## Crystals that contain nitrogen with a prescribed effective electron mass

Calculations with r2SCAN+rVV10 in VASP, done one candidate at a time, are used to find which of 11 crystals that contain nitrogen has an effective electron mass of 0.212 mₑ within 0.010 mₑ. Below, the minimum direct gap of each candidate is given as found in earlier calculations.

```json
[
  {"candidate": "LaMgNO", "structure": "P4/mmm", "minimum direct gap (eV)": 1.105},
  {"candidate": "InB2N3", "structure": "Cmcm", "minimum direct gap (eV)": 1.066},
  {"candidate": "BN", "structure": "Fmm2", "minimum direct gap (eV)": 5.179},
  {"candidate": "B3SbN2", "structure": "R32", "minimum direct gap (eV)": 1.289},
  {"candidate": "InBN2", "structure": "Pmm2", "minimum direct gap (eV)": 0.472},
  {"candidate": "Sc2AlN3", "structure": "Immm", "minimum direct gap (eV)": 2.018},
  {"candidate": "GaBN2", "structure": "C2/m", "minimum direct gap (eV)": 2.774},
  {"candidate": "Al6AsN5", "structure": "R32", "minimum direct gap (eV)": 1.038},
  {"candidate": "LuYGaN3", "structure": "Imm2", "minimum direct gap (eV)": 2.196},
  {"candidate": "YScGaN3", "structure": "I4mm", "minimum direct gap (eV)": 1.032},
  {"candidate": "Sc5GaN6", "structure": "P-62m", "minimum direct gap (eV)": 1.166}
]
```

Within crystals that contain nitrogen, earlier results link a larger minimum direct gap to a larger effective electron mass in most cases, which guides the choice of candidates. The search opens with GaBN2, whose effective electron mass comes out as 0.464 mₑ. Since the result exceeds the target, LaMgNO follows, its minimum direct gap being smaller at 1.105 eV. The result is 0.254 mₑ. The last two points, taken on a straight line, suggest a minimum direct gap of about 0.771 eV. The best remaining match is YScGaN3, with 1.032 eV, and its result is 0.208 mₑ. This crystal matches the target of 0.212 mₑ and is the one that was looked for. The search ends after three runs.